# A crystal with a target volume per atom from a set of crystals that contain lead

We screen 12 crystals that contain lead for a volume per atom of 14.461 Å³, within 1.000 Å³, calculating one candidate after another with PBE+D3 in SIESTA. For all candidates, the mean atomic mass is known beforehand:

| candidate | structure | mean atomic mass (u) |
|---|---|---|
| Cd2PbTe3 | P3m1 | 135.80 |
| Cd5Pb3Te8 | Cm | 137.78 |
| Hg6PbS7 | R3m | 116.80 |
| K2SnPbBr6 | P4/mmm | 88.35 |
| SnPbO3 | R3c | 74.78 |
| Zn3PbTe2Se2 | Cm | 102.06 |
| MgZn2PbTe4 | P-4m2 | 109.08 |
| ZnPbTe2 | P3m1 | 131.94 |
| HgPbSe2 | P3m1 | 141.43 |
| Hg6PbTe7 | R3m | 164.57 |
| SiPbO3 | cubic perovskite | 56.66 |
| Pb2O3 | Cmcm | 92.48 |

The choice is guided by earlier results for crystals that contain lead: where the mean atomic mass is higher, the volume per atom is mostly larger as well. The volume per atom of Zn3PbTe2Se2, the first candidate, comes out as 29.135 Å³. The result is too high. Next is SiPbO3, whose mean atomic mass is lower (56.66 u), giving 10.457 Å³. By a straight line through the two latest results, the target lies near a mean atomic mass of 66.39 u. SnPbO3, at 74.78 u, is nearest and gives 14.379 Å³. This lies within tolerance, so this crystal is the one sought.